We want the biaxial strain in the (0001) plane that brings the band gap of Zn2SeS (P3m1) to 1.917 eV. A deviation of up to 0.004 eV is accepted. The runs use r2SCAN, in VASP 6.6.1. Only a fixed set of settings is allowed: -3.6, -2.4, -1.2 and 0 %.

To begin, we take 0 %. This yields 1.948 eV. Starting at an extreme setting gave a value that was too high. Only one direction is now open. The next run uses -2.4 % and returns 1.914 eV. That lies within the tolerance. The search is complete after two runs.